At which pressure does the lattice parameter c of Sc2TiInO6 (R3) come to 14.127 Å, within 0.010 Å? We answer this with r2SCAN calculations in VASP. Calculations are available only at 0, 2, 4 and 6 GPa.

The calculation at 4 GPa, the starting point, gives 14.199 Å.

It is known that pressure usually shortens the lattice parameters. As the result was too high, the search moved to 6 GPa and obtained 14.133 Å. With this, the search for 14.127 Å is complete after two runs.